The question is which of 10 crystals of space group Pm has an effective electron mass of 0.28 mₑ, within 0.02 mₑ. The effective electron mass is calculated for one candidate at a time with PBE in VASP. From earlier calculations, the band gap of each candidate is already known:

```
candidate   band gap (eV)
Li6AsPO8             4.48
Si2PbN4              0.80
Al4AsP3              0.48
YSc3Al2N6            1.03
LuYSc2O6             3.08
Hf2SiGe3N8           1.83
GaTlTeS              0.31
Mg3Zn2CdS6           2.11
Li10PNCl4            1.25
Al4Ga3BN8            3.03
```

In earlier results for crystals of space group Pm, those with a larger band gap have mostly had a larger effective electron mass as well, and this guides the choice here. Mg3Zn2CdS6 was calculated first and gives an effective electron mass of 0.20 mₑ. The value falls short, so the next choice is Al4Ga3BN8, whose band gap of 3.03 eV is larger. Its result is 0.29 mₑ. This is the one we were after, which ends the search after two runs.